## Determination of the strain along [010] under uniaxial stress at which Al7Ga (Cmmm) attains a given volume per atom

For Al7Ga (Cmmm), the volume per atom depends on the strain along [010] under uniaxial stress. The aim is to find the setting that gives 16.546 Å³ within a tolerance of 0.010 Å³, and MACE-MPA-0 calculations in MACE are used for this. It is assumed that runs are possible at -3, -2, -1 and 0 % and at no other settings.

A starting value of 16.611 Å³ is obtained at 0 %. It is known that stretching a crystal usually gives it more volume. With the current value too high, the setting is therefore moved to −1 %, and 16.565 Å³ is obtained. A further step in the same direction is needed. At −2 %, the calculation gives 16.517 Å³. Between −2 % and −1 %, which are neighbours among the available settings, the result passes through 16.546 Å³. Neither value is within the tolerance, however. The setting −1 % comes closest, giving 16.565 Å³. If a straight line is drawn between the two results, the target is met at about −1.4 %.

For reference, every run is summarized below in the order of execution.

| strain (%) | volume per atom (Å³) |
|---|---|
| 0 | 16.611 |
| −1 | 16.565 |
| −2 | 16.517 |